# Searching crystals that contain zinc for a wanted effective hole mass

Among 10 crystals that contain zinc, which one has an effective hole mass close to 0.7 mₑ? We accept anything within 0.1 mₑ. Each run is a PBE calculation in GPAW 26.7.0. One point on the geometry. The structures come from an earlier relaxation with PBEsol.

From earlier calculations, we already know the minimum direct gap of each candidate. Here they are.

```
candidate   structure  minimum direct gap (eV)
Zn4SiGeO8         I-4                      2.5
MgZnGa4O8       F-43m                      3.0
MgZnSeS          P3m1                      2.0
ZnCd3Se2S2       Cmm2                      1.0
SrZn2P2         P-3m1                      1.0
MgZn3O4          P3m1                      1.2
MgSc4ZnO8       F-43m                      3.7
ZnCdSn2O6          R3                      1.4
MgZn2CdS4          Pm                      2.0
MgZnH3F          Amm2                      2.2
```

Earlier results give us a hint for crystals that contain zinc. Those with a larger minimum direct gap mostly have a larger effective hole mass as well. We let this guide the choice.

We calculate MgZnGa4O8 first and get 2.4 mₑ.

Too high. We move to ZnCdSn2O6, whose minimum direct gap is smaller at 1.4 eV. That gives 2.6 mₑ.

The result for ZnCdSn2O6 moved away from the target. That goes against the rule of thumb. So the minimum direct gap is not all that matters. To bring the result down, the search picks a crystal with a smaller minimum direct gap: ZnCd3Se2S2 (1.0 eV). It gives 0.3 mₑ.

The last two results define a straight line. That line reaches the target near a minimum direct gap of 1.1 eV. So we take MgZn3O4, at 1.2 eV, and get 0.7 mₑ.

That is close enough to the target. This crystal is the one, and it took four runs to find.